Among 12 crystals of space group P2_1/m, one with a band gap of 0.78 eV, within 0.10 eV, was searched for by calculating candidates one by one with LDA in GPAW. All calculations were performed on structures relaxed beforehand with rev-vdW-DF2.

For every candidate, the mean atomic mass is available beforehand, as listed below.

| candidate | mean atomic mass (u) |
|---|---|
| PbSeO3 | 66.83 |
| Ge2TeSe | 87.96 |
| MoSe2 | 84.63 |
| BaCSNCl | 46.17 |
| Sn2PbO3 | 82.10 |
| GeSnTe2 | 111.63 |
| MgSnO2 | 43.75 |
| PbCSNCl | 60.15 |
| Ge4Sb3Br3 | 89.55 |
| SnPbO2 | 89.48 |
| GeSnS2 | 63.86 |
| Si4Sb3Br3 | 71.73 |

Earlier results for crystals of space group P2_1/m show that those with a higher mean atomic mass mostly have a smaller band gap, and this trend guided the choice of candidates. For MgSnO2, the first candidate, the calculated band gap is 1.80 eV. Next, PbCSNCl was chosen for its higher mean atomic mass of 60.15 u, since the previous value was too high. It yields 2.62 eV. This step, to PbCSNCl, went against the rule of thumb, indicating that the mean atomic mass alone does not decide. The search was continued. With the value above the target, we turned to Ge2TeSe, whose mean atomic mass is higher at 87.96 u, giving 0.24 eV. Assuming a linear relation between the last two points, the target corresponds to a mean atomic mass of roughly 81.65 u. Among the candidates left, Sn2PbO3 is closest at 82.10 u, and it yields 0.58 eV. The result falls short of the target. Moving to a lower mean atomic mass, we calculated Si4Sb3Br3 (71.73 u) and obtained 0.00 eV. Contrary to expectation, Si4Sb3Br3 brought the result further away. Other factors besides the mean atomic mass play a role, and the search goes on. Next, GeSnS2 was chosen for its lower mean atomic mass of 63.86 u, since the previous value was too low. It yields 0.72 eV. With this result within the tolerance, the crystal meets the target of 0.78 eV, and no further candidates were examined.